## Candidate selection for a required minimum direct gap among crystals with the wurtzite structure

The task is to find which of 11 crystals with the wurtzite structure has a minimum direct gap of 0.987 eV, to within 0.100 eV. The minimum direct gap is calculated for one candidate at a time with revTPSS in VASP 6.6.1.

The table below lists the mean nearest-neighbour distance of every candidate, as obtained in earlier calculations.

| candidate | mean nearest-neighbour distance (Å) |
|---|---|
| SiC | 1.88 |
| ZnO | 1.98 |
| GaN | 1.95 |
| AlSb | 2.67 |
| CdTe | 2.84 |
| AlAs | 2.46 |
| AlN | 1.89 |
| GaSb | 2.65 |
| InP | 2.56 |
| SiSn | 2.60 |
| CdS | 2.56 |

Earlier results for crystals with the wurtzite structure show that those with a larger mean nearest-neighbour distance mostly have a smaller minimum direct gap. This guides the choice of candidates.

Starting with AlN, the minimum direct gap comes out at 4.109 eV. Being too high, this points towards a larger mean nearest-neighbour distance. The candidate AlSb, with a mean nearest-neighbour distance of 2.67 Å, gives 1.129 eV. Since the value is too high, the search moves to a larger mean nearest-neighbour distance and takes CdTe (2.84 Å), which yields 0.941 eV. CdTe meets the target with 0.941 eV, after three runs.